# Screening point defects in crystals that contain iodine for a target defect formation energy

Using the unnamed code with PBE, I determine which of 14 point defects in crystals that contain iodine has a defect formation energy of 1.1 eV, to within 0.1 eV, by calculating one candidate after another. From earlier calculations I already have the maximum shift of a host atom for every candidate:

```
candidate    crystal structure                                                                     defect  max. shift of a host atom (Å)
CsCu2I3                   Cmcm                                          Cs interstitial, cell of 25 atoms                          1.340
Cs2SnI6                  Fm-3m                                          Cs interstitial, cell of 37 atoms                          1.917
BiSI                      Pnma                                                I vacancy, cell of 23 atoms                          0.167
MgCdPI                    P3m1  P-on-I antisite, −1% biaxial strain in the (0001) plane, cell of 36 atoms                          1.204
Ag3IBr2                  P-3m1                                Ag vacancy (next to 6 Br), cell of 23 atoms                          0.086
Sn6As3I2Cl                C2/m                                                I vacancy, cell of 35 atoms                          0.417
K2MnPI                    Ima2                                         P-on-Mn antisite, cell of 30 atoms                          0.618
Cs2HgPdI6               I4/mmm                                               Hg vacancy, cell of 39 atoms                          0.649
Hf2Si2PI                  P4mm                                                P vacancy, cell of 23 atoms                          0.151
Hg2AsI                     R3m                                         Hg-on-I antisite, cell of 28 atoms                          0.253
AgI                      I-4m2   Li interstitial, +3% biaxial strain in the (001) plane, cell of 33 atoms                          2.761
AgBiAsI                    R3m                                         I-on-Bi antisite, cell of 28 atoms                          0.865
TlI                     I4/mmm    I interstitial, +1% biaxial strain in the (001) plane, cell of 33 atoms                          0.600
Cs3La3Si2I4                 Cc                                 Si vacancy (site 1 of 2), cell of 23 atoms                          0.553
```

Among point defects in crystals that contain iodine, a larger maximum shift of a host atom has mostly gone with a lower defect formation energy in earlier results. I let this guide my choice. The first candidate is the Si vacancy in Cs3La3Si2I4, which gives 2.1 eV. The value is above the target. I move to the Cs interstitial in CsCu2I3, whose maximum shift of a host atom is larger (1.340 Å), and obtain 0.4 eV. A straight line through the last two results puts the target at a maximum shift of a host atom of about 1.016 Å. Among the remaining candidates, the I-on-Bi antisite in AgBiAsI comes nearest (0.865 Å). It gives 0.5 eV. With the result below the target, I go to a smaller maximum shift of a host atom and calculate the I interstitial in TlI (0.600 Å). It gives 1.1 eV. The result is close enough to 1.1 eV, so this crystal is my answer.